We look for an electron affinity of 3.532 eV, within 0.030 eV, among 12 films with (11-20) faces that contain arsenic. Each candidate is calculated separately. The method is HSE06, the program VASP. We did not relax the structures again. They had been relaxed with PBE before. Earlier calculations give the band gap of each candidate. The table below lists them.

| candidate | crystal structure | film | band gap (eV) |
|---|---|---|---|
| Al5B5As8P2(11-20) | – | 9 Å, P at the surface | 1.031 |
| Cd2AsCl(11-20) | P3m1 | 9.0 Å | 1.448 |
| GaAlAs2(11-20) | R3m | 8.1 Å | 1.765 |
| Zn2Si2BiAsP2(11-20) | – | 8 Å, Bi at the surface | 0.196 |
| AlInSbAs(11-20) | R3m | 4.4 Å | 2.136 |
| In4SbAsP2(11-20) | – | 9 Å, As at the surface | 1.401 |
| Al4SbAsP2(11-20) | R3m | 4.1 Å | 2.627 |
| SrZn2As2(11-20) | P-3m1 | 8.5 Å | 1.474 |
| Ga2InSbAs2(11-20) | P3m1 | 4.3 Å | 1.946 |
| Mg2Sn2BiAs3(11-20) | – | 9 Å, Bi at the surface | 0.805 |
| AlGaSbAs(11-20) | R3m | 8.5 Å | 1.536 |
| GaInAs2(11-20) | P3m1 | 8.4 Å | 1.749 |

Earlier results hold a useful hint for films with (11-20) faces that contain arsenic. Those with a larger band gap tend to have a smaller electron affinity. So the band gap guides the search. The first candidate is Al4SbAsP2(11-20). Its electron affinity comes out as 3.480 eV. The value is below the target. Next comes AlInSbAs(11-20), whose band gap is smaller at 2.136 eV. The result is 3.448 eV. Against the rule of thumb, AlInSbAs(11-20) takes us away from the target. The band gap is not the only factor. The search continues. Since the value is too low, the next choice is Ga2InSbAs2(11-20), with a smaller band gap of 1.946 eV. Its result is 3.517 eV. So this is the crystal we were looking for.